### Matching a required surface energy within films with (11-20) faces

Among 13 films with (11-20) faces, we look for one whose surface energy equals 0.66 J/m² within 0.10 J/m². VASP calculates the surface energy at the PBE level for one candidate at a time.

The following table gives the mean nearest-neighbour distance of the candidates, taken from earlier calculations.

```
candidate          crystal structure   film  mean nearest-neighbour distance (Å)
Ga2PN(11-20)                    P3m1  5.3 Å                               2.0238
ScCuTe2(11-20)                  P3m1  8.5 Å                               2.6338
TaMoN2(11-20)               P6_3/mmc  4.4 Å                               2.0881
HfMoCN(11-20)                   P3m1  4.5 Å                               2.0835
Zn4CdTeS4(11-20)                 R3m  6.0 Å                               2.3540
Ge2SnTe2Se(11-20)               P3m1  8.4 Å                               2.7445
TiS(11-20)                   WC type  6.5 Å                               2.4110
MnFeTe2(11-20)                 P-3m1  6.2 Å                               2.5783
GaAuTe2(11-20)                   R3m  4.5 Å                               2.6245
ZnS(11-20)                    P6_3mc  5.8 Å                               2.2944
Al4CoRh(11-20)                  R-3m  4.1 Å                               2.3664
Ga2BiP(11-20)                    R3m  8.4 Å                               2.4825
InAuTeSe(11-20)                  R3m  6.8 Å                               2.6517
```

Earlier results for films with (11-20) faces show that a larger mean nearest-neighbour distance mostly goes with a lower surface energy. This guides the choice of the next candidate.

We start with TiS(11-20), which gives 1.59 J/m².

Above target. Next comes InAuTeSe(11-20), with a larger mean nearest-neighbour distance (2.6517 Å), and the result is 0.19 J/m².

A straight line through the last two results puts the target at a mean nearest-neighbour distance of about 2.5709 Å. The closest remaining candidate is MnFeTe2(11-20), at 2.5783 Å, and it gives 0.65 J/m².

The result lies within the tolerance, so this is the crystal we look for, found after three runs.